# Selecting from crystals of space group P3m1 by net spin moment per atom

The task is to find, among 9 crystals of space group P3m1, a crystal with a net spin moment per atom of 0.32 μB, within 0.04 μB. Each candidate is calculated in turn with PBE in VASP 6.6.1. Structural relaxation was done in a separate step with PBEsol, ahead of these calculations.

Here is the density of states near the Fermi level of each candidate, as found in earlier calculations.

| candidate | DOS within 0.2 eV of the Fermi level (states/eV per atom) |
|---|---|
| Co5Ni2Cu | 0.95 |
| Co2NiIr | 1.28 |
| CoCuPt | 0.93 |
| AlCoRh | 0.88 |
| CrFeAsP | 0.59 |
| TiSi2SnC2 | 0.41 |
| AlCoAg | 0.74 |
| CoNiPd | 1.19 |
| Ti3Ta3C4 | 0.61 |

In earlier results for crystals of space group P3m1, density of states near the Fermi level and net spin moment per atom mostly rise together: a higher density of states near the Fermi level tends to mean a larger net spin moment per atom.

The search begins with Ti3Ta3C4, which gives 0.11 μB. With the result below the target, the next choice is AlCoAg, which has a higher density of states near the Fermi level of 0.74 states/eV per atom. Its result is 0.33 μB. With this result within the tolerance, we have found our crystal after two runs in total.